Finding the pressure that gives SiGeSn2 (P-4m2) the wanted lattice parameter c

The question here is at which pressure the lattice parameter c of SiGeSn2 (P-4m2) reaches 5.845 Å, within 0.008 Å. I answer it with calculations using LDA in CP2K 2026.2. For reference, the settings that can be run are 0, 1.5, 3, 4.5 and 6 GPa. Values in between cannot be computed directly.

The first run, at 0 GPa, gives 5.954 Å.

The value so far is too high. Since pressure usually shortens the lattice parameters, the next run moves to 3 GPa, which gives 5.867 Å.

Closer, but not there yet. I continue to 4.5 GPa and get 5.829 Å.

Result: no suitable setting. 3 GPa and 4.5 GPa are adjacent, and the target of 5.845 Å falls between their values, though neither is within the tolerance. Of the two, 4.5 GPa is closer, giving 5.829 Å. Linear interpolation suggests the target would be met at about 3.9 GPa.